Which of 10 crystals of three elements has a minimum direct gap of 4.637 eV, within 0.100 eV, is settled here by calculating the candidates one after another with HSE06 in VASP 6.6.1. Structural relaxation had already been done with r2SCAN, and the calculations use those structures. The following table gives the known mean atomic mass of every candidate.

<table>
<tr><th>candidate</th><th>structure</th><th>mean atomic mass (u)</th></tr>
<tr><td>ZnCd3Te4</td><td>P-43m</td><td>114.13</td></tr>
<tr><td>SrMgS2</td><td>P4/mmm</td><td>44.01</td></tr>
<tr><td>BaTiO3</td><td>P2_1/m</td><td>46.64</td></tr>
<tr><td>Bi2SeO2</td><td>I4/mmm</td><td>105.79</td></tr>
<tr><td>ScAl5N6</td><td>C2/m</td><td>21.99</td></tr>
<tr><td>Hf3Si3N8</td><td>P31c</td><td>52.27</td></tr>
<tr><td>Si4Ge11Sn</td><td>Pm</td><td>64.37</td></tr>
<tr><td>Zr3Si3N8</td><td>P-6</td><td>33.57</td></tr>
<tr><td>LaBiO3</td><td>P-3m1</td><td>79.18</td></tr>
<tr><td>Be2TeSe</td><td>P-4m2</td><td>56.15</td></tr>
</table>

Within crystals of three elements, earlier results show that the minimum direct gap is mostly smaller where the mean atomic mass is higher. This tendency guides the selection. Starting with LaBiO3, the calculation gives 3.623 eV. With the value too low, Be2TeSe follows, having a lower mean atomic mass of 56.15 u. It gives 2.650 eV. Moving away from the target, the result for Be2TeSe runs against the rule of thumb, and mean atomic mass evidently is not all that counts. The search goes on. Since the value is too low, a crystal with a lower mean atomic mass is chosen next. This is ScAl5N6, with 21.99 u, and it gives 4.589 eV. With this result inside the tolerance, the search among crystals ends after three runs.